The question is at which biaxial strain in the (100) plane the density of HfPtS4 (P2/m) reaches 6.719 g/cm³, within 0.010 g/cm³. I answered it with PET-MAD-S 1.6+D3(BJ) calculations in UPET 0.3.1. The choice is limited to -1.5, -0.75, 0, +0.75 and +1.5 %, so any answer has to be one of those.

The first run, at 0 %, gives 6.767 g/cm³.
The value so far is too high. Since stretching a crystal usually lowers its density, the next setting to try is +0.75 %, and that gives 6.715 g/cm³.
That meets the target within the tolerance, and the search ends here.